**Screening crystals of space group P2_1/m for a given band gap**

This section identifies which of 13 crystals of space group P2_1/m reaches a band gap of 3.616 eV to within 0.200 eV. Each candidate is calculated in turn with LAK in VASP. All structures used here were relaxed beforehand with PBE. The table below gives the known mean atomic mass for every candidate.

```json
[
  {"candidate": "Ge2SiN4", "mean atomic mass (u)": 33},
  {"candidate": "SrSO3", "mean atomic mass (u)": 34},
  {"candidate": "Li4H3IO3", "mean atomic mass (u)": 19},
  {"candidate": "Li4H3BrO3", "mean atomic mass (u)": 14},
  {"candidate": "Ag2CO3", "mean atomic mass (u)": 46},
  {"candidate": "WMoO6", "mean atomic mass (u)": 47},
  {"candidate": "NiPdSi2", "mean atomic mass (u)": 55},
  {"candidate": "MgSn2O3", "mean atomic mass (u)": 52},
  {"candidate": "Li4H3ClO3", "mean atomic mass (u)": 10},
  {"candidate": "Ni2TeO", "mean atomic mass (u)": 65},
  {"candidate": "HfTiO4", "mean atomic mass (u)": 48},
  {"candidate": "BiSb", "mean atomic mass (u)": 165},
  {"candidate": "NiPdGe2", "mean atomic mass (u)": 78}
]
```

For crystals of space group P2_1/m, earlier results indicate that the band gap is mostly smaller where the mean atomic mass is higher. This trend guides the search. The calculation begins with MgSn2O3 and yields 1.557 eV. This is below the target, so a crystal with a lower mean atomic mass is next: Li4H3BrO3, with 14 u. It gives 5.009 eV. Linear estimation from the last two results points to a mean atomic mass of about 29 u. We take Ge2SiN4, whose mean atomic mass of 33 u is the closest available, and obtain 3.567 eV. This crystal is therefore the one sought, found after three runs.